I looked for a density of states near the Fermi level of 0.473 states/eV per atom, within 0.020 states/eV per atom, among 10 crystals with the zinc-blende structure. Each candidate was calculated in turn, using PBEsol in the unnamed code.

The table lists the mean atomic mass of each candidate. These values were known beforehand.

```
candidate	mean atomic mass (u)
GaGe	71.18
FeN	34.93
PdGe	89.53
NiAs	66.81
GePb	139.91
InGe	93.72
GeSn	95.67
CuTe	95.57
NiGe	65.66
GaBi	139.35
```

Earlier results help here. For crystals with the zinc-blende structure, those with a higher mean atomic mass mostly show a lower density of states near the Fermi level. So the mean atomic mass guides the search.

The first run was for GeSn. It gave a density of states near the Fermi level of 0.047 states/eV per atom. That falls short. A crystal with a lower mean atomic mass should help, so I ran FeN, whose mean atomic mass is 34.93 u. It gave 0.643 states/eV per atom. The value was too high, so the next candidate needed a higher mean atomic mass. NiGe has 65.66 u. Its result was 0.525 states/eV per atom. From the last two results, a linear estimate suggests a mean atomic mass of about 79.20 u. So I ran GaGe, whose mean atomic mass of 71.18 u is closest. That gave 0.573 states/eV per atom. The result for GaGe moved away from the target, against the rule of thumb. So mean atomic mass isn't all that counts. I carried on with the search. Since the value is too high, the next candidate is PdGe, whose mean atomic mass is higher (89.53 u). Result: 0.462 states/eV per atom. That matches 0.473 states/eV per atom within the tolerance. This is the one. It took five runs.